This memo records a search for the strain along [110] under uniaxial stress at which Nb4N3 (I4/mmm) reaches a density of 8.083 g/cm³, give or take 0.004 g/cm³. All runs use PET-OMat-S in UPET. I can run the calculation at -1.5, -0.75, 0, +0.75 and +1.5 % and at no other setting.

My first setting was +0.75 %, which gives 8.018 g/cm³.

It is known that stretching a crystal usually lowers its density. The value I have is too low, so I stepped to −0.75 % on the appropriate side and obtained 8.061 g/cm³.

The straight line through the last two results meets the target at about −1.52 %. At −1.5 %, the closest setting, the result is 8.082 g/cm³.

This value is acceptable, and I stopped the search.